This report tracks a search among 13 films with (11-20) faces for a minimum direct gap of 3.11 eV within 0.09 eV, using PBEsol in VASP 6.6.1, one candidate per run. Earlier calculations have already provided the mean nearest-neighbour distance of every candidate:

| candidate | crystal structure | film | mean nearest-neighbour distance (Å) |
|---|---|---|---|
| Al2InP3(11-20) | P3m1 | 4.0 Å | 2.332 |
| ScAgS2(11-20) | R3m | 3.7 Å | 2.426 |
| Mg4TeS3(11-20) | P3m1 | 8.3 Å | 2.432 |
| Ga2In2SbAsP2(11-20) | – | 8 Å, Sb at the surface | 2.443 |
| Ca4Sb2Se(11-20) | P-6m2 | 5.0 Å | 2.879 |
| SnPb4Te5(11-20) | R-3m | 4.5 Å | 2.996 |
| CdGeAsP(11-20) | R3m | 4.1 Å | 2.332 |
| GeSn2Te2Se(11-20) | P3m1 | 6.4 Å | 2.715 |
| Al3GaO6(11-20) | R-3 | 9.7 Å | 1.822 |
| ZnCdSeS(11-20) | R3m | 4.1 Å | 2.334 |
| ZrZnO3(11-20) | R3c | 5.3 Å | 1.951 |
| ZrSiC2(11-20) | R3m | 9.9 Å | 1.933 |
| Cd5SeS4(11-20) | R3m | 4.2 Å | 2.462 |

In earlier results for films with (11-20) faces, the minimum direct gap is mostly smaller where the mean nearest-neighbour distance is larger. This is used to pick candidates.

We start with ZrZnO3(11-20). Its minimum direct gap comes out as 2.97 eV. Below target. The next candidate, ZrSiC2(11-20), has a smaller mean nearest-neighbour distance of 1.933 Å and gives 0.88 eV. Contrary to the rule of thumb, ZrSiC2(11-20) moved the result away from the target. Mean nearest-neighbour distance alone does not decide it, and we go on. Since the value is too low, we pick Al3GaO6(11-20), whose mean nearest-neighbour distance is smaller at 1.822 Å. The result is 3.13 eV. This crystal is therefore the one looked for. Search complete after three runs.